Which of 11 crystals that contain molybdenum reaches a density of 6.1 g/cm³, within 0.3 g/cm³? To answer this, I computed the density of one candidate at a time with MACE-MPA-0 in MACE 0.3.16.

The candidates and their known mean atomic masses are shown in the table below.

```
candidate            mean atomic mass (u)
CoNi2PtMo4 (P4/mmm)                    94
CoMo3B3 (Cmcm)                         54
CrMo5Si2 (P-4m2)                       73
GaMo4S8 (F-43m)                        55
CuPtMo6 (Pm-3)                        104
IrMoGe2 (P2_1)                        108
K2MoBr3Cl3 (R3m)                       58
Nb3Mo3C4 (P4mm)                        61
VMoSi4 (F222)                          43
Ba2ZnMoO6 (Fm-3m)                      53
TiMoN2 (P3m1)                          43
```

Within crystals that contain molybdenum, earlier calculations show that the density mostly rises together with the mean atomic mass, such that a higher mean atomic mass means a higher density. The search followed this trend.

I started the search with CoMo3B3, whose density came out as 8.8 g/cm³. This is too high, so I turned to a crystal with a lower mean atomic mass: VMoSi4, whose mean atomic mass is 43 u. It gave 5.5 g/cm³. That is too low. Moving to a higher mean atomic mass, I calculated Ba2ZnMoO6, whose mean atomic mass is 53 u, and found 6.3 g/cm³. This agrees with 6.1 g/cm³ within the tolerance, so no further candidates needed to be examined.